Which strain along [0001] under uniaxial stress gives LaAgO2 (R-3m) a maximum zone-centre phonon frequency without LO shift of 614.9 cm⁻¹, within 2.0 cm⁻¹, is determined here by calculations with LDA in CP2K. Runs could be performed at -2, -1, 0, +1 and +2 % and at no other settings.

The first run, at +1 %, gives 595.9 cm⁻¹. The value falls short of the target, and with only one run the direction is unknown. A second run at -1 % gives 613.9 cm⁻¹. The result falls within the tolerance, which concluded the search.